### Finding a target density of states near the Fermi level among films that contain magnesium

In this part I wanted to find out which of 12 films that contain magnesium has a density of states near the Fermi level of 1.2 states/eV per atom, within 0.1 states/eV per atom. I calculated the density of states near the Fermi level for one candidate at a time with PBE in VASP 6.6.1.

Earlier calculations give the mean nearest-neighbour distance for every candidate. I list them below.

| candidate | crystal structure | film | mean nearest-neighbour distance (Å) |
|---|---|---|---|
| Mg2Zn(10-10) | P-62m | 13.9 Å | 2.835 |
| LiMg2(10-10) | R32 | 6.3 Å | 3.036 |
| Mg4CdPb(110) | – | 10 Å, Cd at the surface | 2.940 |
| MgZr2TiBi2(100) | Immm | 8.3 Å | 2.977 |
| MgPb(11-20) | R-3m | 3.6 Å | 2.929 |
| MgAlAg2(110) | Heusler | 9.2 Å | 2.808 |
| Mg2Zr9Al(111) | – | 8 Å, Mg at the surface | 3.002 |
| MgAgSb(100) | P4/nmm | 6.7 Å | 2.761 |
| Ca2LiMg(110) | Heusler | 5.6 Å | 3.263 |
| MgCu2O3(100) | Pmmn | 4.1 Å | 1.882 |
| MgHf(11-20) | WC type | 4.6 Å | 2.961 |
| LaMgAlAu(110) | F-43m | 12.7 Å | 2.975 |

Since earlier results for films that contain magnesium show that a larger mean nearest-neighbour distance mostly means a higher density of states near the Fermi level, I used the mean nearest-neighbour distance to decide where to look next.

I started with LaMgAlAu(110), which gave 0.6 states/eV per atom. Because the result was too low, I looked for a larger mean nearest-neighbour distance and chose Ca2LiMg(110) at 3.263 Å. I got 1.2 states/eV per atom. This crystal is the one I was looking for, so the search ended there.